## The search for a specified maximum zone-centre phonon frequency without LO shift among crystals of three elements

Using PBE+D3 in CP2K 2026.2, we calculate the maximum zone-centre phonon frequency without LO shift of one candidate after another from 10 crystals of three elements until one comes within 20 cm⁻¹ of 388 cm⁻¹.

The table below lists the bulk modulus of each candidate, taken from earlier calculations.

| candidate | bulk modulus (GPa) |
|---|---|
| ZnGeN2 (R3m) | 144.8 |
| HgPbSe2 (R3m) | 25.0 |
| Al3AsP2 (P3m1) | 79.0 |
| LuBiO3 (P3m1) | 129.4 |
| In2SeS (P-3m1) | 30.6 |
| LuGa3O6 (Cm) | 141.4 |
| Al4SbAs3 (Amm2) | 63.9 |
| SiSnC2 (P6_3mc) | 157.7 |
| K4HI3 (P4/mmm) | 11.7 |
| Al2AsP (R3m) | 76.8 |

The choice is guided by earlier results for crystals of three elements, in which those with a higher bulk modulus mostly have a higher maximum zone-centre phonon frequency without LO shift as well. For the first candidate, ZnGeN2, the maximum zone-centre phonon frequency without LO shift comes out at 732 cm⁻¹. That is too high, so the next candidate is a crystal with a lower bulk modulus: Al4SbAs3, whose bulk modulus is 63.9 GPa. It gives 374 cm⁻¹. Since this agrees with 388 cm⁻¹, the crystal sought has been found, after two runs.